To determine which of 14 films that contain sodium has an ionisation energy of 6.25 eV (tolerance 0.10 eV), successive HSE06@PBE calculations were performed in GPAW, one candidate at a time. Prior to these calculations, all structures were relaxed with PBEsol.

The band gap of each candidate, as obtained in earlier calculations, appears in the table below.

| candidate | crystal structure | film | band gap (eV) |
|---|---|---|---|
| NaSb(001) | P2_1/c | 16.4 Å | 1.2 |
| Na2HCl(11-20) | R-3m | 3.7 Å | 4.4 |
| Na3YCl6(11-20) | R-3 | 3.5 Å | 5.8 |
| NaN3(100) | C2/m | 14.8 Å | 5.4 |
| Na2O(111) | antifluorite | 9.6 Å | 3.0 |
| NaGaTe2(101) | I4/mcm | 10.4 Å | 1.5 |
| NaInS2(11-20) | R-3m | 7.6 Å | 3.3 |
| NaSbTeSe(11-20) | R3m | 6.3 Å | 1.1 |
| NaLiCl2(11-20) | R-3m | 11.3 Å | 6.0 |
| NaBiSeS(11-20) | R3m | 6.1 Å | 1.3 |
| KNaF2(11-20) | R-3m | 7.0 Å | 6.8 |
| NaBiSe2(11-20) | R3m | 7.4 Å | 2.2 |
| NaInSe2(11-20) | R-3m | 7.9 Å | 2.6 |
| Na3PS3O(001) | – | 14 Å, O at the surface | 3.3 |

Earlier data for films that contain sodium suggest that the band gap and the ionisation energy vary together: where the band gap is larger, the ionisation energy is mostly higher as well. The choice of candidates followed this pattern.

For the first candidate, Na2HCl(11-20), the calculation gave 5.64 eV. Since the value was too low, NaN3(100) was calculated next, its band gap of 5.4 eV being larger. The result was 6.29 eV. This crystal thus satisfies the target of 6.25 eV and concludes the search.